Task: find the pressure at which the band gap of GaAlSb2 (P-4m2) reaches 0.563 eV, within 0.008 eV. Calculations use PBE in GPAW. The calculations cover 0, 1, 2 and 4 GPa. No other settings are available.

Start at 0 GPa. Result: 0.402 eV.

Too low on the first run, which used an end setting. The remaining settings all lie on one side. Next: 2 GPa. Result: 0.493 eV.

A straight line through the last two runs reaches the target at about 3.5 GPa. The nearest available setting is 4 GPa. It gives 0.566 eV.

This is within the tolerance. The search ends after three runs.

The table gives every run described above, in order of execution.

| pressure (GPa) | band gap (eV) |
|---|---|
| 0 | 0.402 |
| 2 | 0.493 |
| 4 | 0.566 |